Using VASP 6.6.1 with HSEsol, I looked for the thickness of a film with (11-20) faces at which the ionisation energy of GaAlAs2 (R3m) came to 5.636 eV, allowing a deviation of 0.010 eV. I used structures that had been relaxed beforehand with PBE. The calculations could only be run at 4.1, 6.1, 8.1 and 10.2 Å.

I started at 6.1 Å, which gave 5.662 eV. This was too high. With only one result I could not tell which way to move, so the second run was at 10.2 Å, giving 5.611 eV. The target lay between the results at 6.1 Å and 10.2 Å, so the next run was at 8.1 Å, between the two. It gave 5.638 eV. The result was within the tolerance, which ended the search after three runs.